At which biaxial strain in the (11-20) plane does the mean nearest-neighbour distance of BP (wurtzite) reach 1.948 Å, within 0.001 Å? Calculations with LDA in VASP 6.6.1 are used to find out. The accessible settings are limited to 0, +0.75, +1.5 and +2.25 %.

Starting at 0 %, the calculation returns 1.943 Å. So far the result is too low. It is known that stretching a crystal usually moves its atoms apart. The search therefore moves to +1.5 %, which gives 1.953 Å.

By a linear estimate from the two most recent runs, the target lies at about +0.75 %. At +0.75 %, the nearest available setting, the result is 1.948 Å. The target was 1.948 Å. This result is within the tolerance, so no further run is needed.